# Screening crystals that contain sulfur by longitudinal speed of sound

We look for a crystal with a longitudinal speed of sound of 5.404 km/s, give or take 0.070 km/s, among 10 crystals that contain sulfur. Each candidate is calculated in turn with MACE-MPA-0 in MACE.

The mean atomic mass is known beforehand for all candidates and is given in the following table.

```json
[
  {"candidate": "Ge4Se3S", "structure": "Pm-3m", "mean atomic mass (u)": 69.9},
  {"candidate": "MgCd2HgS4", "structure": "P1", "mean atomic mass (u)": 72.2},
  {"candidate": "Zn8Se3S5", "structure": "P3m1", "mean atomic mass (u)": 57.5},
  {"candidate": "Sc2TeS2", "structure": "Immm", "mean atomic mass (u)": 56.3},
  {"candidate": "ZnCu3S4", "structure": "P3m1", "mean atomic mass (u)": 48.0},
  {"candidate": "MgFeS2O8", "structure": "C2/m", "mean atomic mass (u)": 22.7},
  {"candidate": "Mg4CdS5", "structure": "R3m", "mean atomic mass (u)": 37.0},
  {"candidate": "ZnBeS2", "structure": "P-4m2", "mean atomic mass (u)": 34.6},
  {"candidate": "FeBiSO2", "structure": "P4mm", "mean atomic mass (u)": 65.8},
  {"candidate": "BaTiSO2", "structure": "P4/mmm", "mean atomic mass (u)": 49.9}
]
```

In crystals that contain sulfur, as earlier results show, the longitudinal speed of sound mostly decreases as the mean atomic mass becomes higher. This served as our guide in the search. We start with MgCd2HgS4, which gives 3.856 km/s. The result is below the target. We therefore pick Mg4CdS5, whose mean atomic mass is lower at 37.0 u, and obtain 5.564 km/s. The result is above the target. We therefore pick ZnCu3S4, whose mean atomic mass is higher at 48.0 u, and obtain 4.902 km/s. It is worth recording how this search ended. The runs completed so far, read alongside the search rule, indicate that the crystal we are looking for should have a mean atomic mass between 37.0 u and 48.0 u. None of the remaining candidates lies in that window, so the search closes without a result. Of the crystals computed, Mg4CdS5 came closest, with 5.564 km/s.